Setting the strain along [1-100] under uniaxial stress to reach a chosen mean nearest-neighbour distance in Si2Ge (P-3m1)

The task is to set the strain along [1-100] under uniaxial stress so that the mean nearest-neighbour distance of Si2Ge (P-3m1) is 2.3692 Å, give or take 0.0007 Å. We use rSCAN calculations in GPAW. Only the following settings are possible for the runs: -2.4, -1.2, 0, +1.2 and +2.4 %.

At 0 %, the first run gives 2.3659 Å. The value so far is too low. We know that stretching a crystal usually moves its atoms apart. So the next run used +1.2 %. It gave 2.3676 Å. We draw a straight line through the last two results. It meets the target at about +2.3 %. So we run at +2.4 %, the closest available setting, and get 2.3694 Å. So the target of 2.3692 Å is met within the tolerance. It took three runs.